We determine the strain along [100] under uniaxial stress for which the volume per atom of Na2SO4 (Fddd) comes to 12.48 Å³, within 0.01 Å³, by a sequence of calculations with PET-MAD-S 1.6 in UPET. At settings other than 0, +1, +2 and +3 %, no runs could be done.

At 0 %, the first calculation yields 12.42 Å³. It is known that stretching a crystal usually gives it more volume. With the current value too low, the search therefore moves to +2 %, where the result is 12.55 Å³. Drawing a straight line through the two most recent results gives an estimate of about +0.9 %. At the nearest available setting, +1 %, the value is 12.48 Å³. With this value the tolerance is met, and the search is complete.